Finding the pressure that gives WMoN2 (P-6m2) a target volume per atom

The aim is to find the pressure at which WMoN2 (P-6m2) has a volume per atom of 9.78 Å³ (tolerance 0.03 Å³). Calculations were run with PET-OMat-S in UPET. The available settings are limited to 0, 5, 10 and 20 GPa.

A first calculation at 10 GPa returns 10.01 Å³. It is known that pressure lowers the volume per atom. As the value at this point was too high, 20 GPa was chosen next and returned 9.77 Å³. The value is accepted, being within the tolerance, and the search ends. Between the runs, an interpolated estimate for exactly 9.78 Å³ is 19.58 GPa.